Among 13 crystals that contain lead, a crystal with a shear modulus of 23.5 GPa, within 2.0 GPa, was sought. The shear modulus was calculated for one candidate at a time with MACE-MPA-0 in MACE.

The table below lists the mean nearest-neighbour distance of each candidate as known from earlier calculations.

```
candidate   structure  mean nearest-neighbour distance (Å)
BaMnPbSb         Imm2                               3.1004
CrPbO4           Cmmm                               1.9854
Sr2RuPbO6      P4/mmm                               2.1892
HfSi2PbO8       I-4m2                               1.7420
PbAs2O6         P-31m                               1.9539
MgHgPb2As4        I-4                               2.6767
Li4HgRh2Pb        R3m                               2.7088
RuPbSO2        P4/mmm                               2.2660
ScNbPb2O6        Amm2                               2.0587
CeNi4Pb          Cmmm                               2.5512
Ge2SnPbSe4     P4/mmm                               2.9625
GePbC            P3m1                               2.1989
SrSc2PbO6      P4/mmm                               2.2304
```

Earlier results for crystals that contain lead show that those with a larger mean nearest-neighbour distance mostly have a lower shear modulus. This trend guided the choice of candidates. For Sr2RuPbO6, the first candidate, the calculated shear modulus is 59.9 GPa. To lower the result, a candidate with a larger mean nearest-neighbour distance was selected: Ge2SnPbSe4, with 2.9625 Å. It gives 24.5 GPa. This crystal meets the criterion, and the search stops here.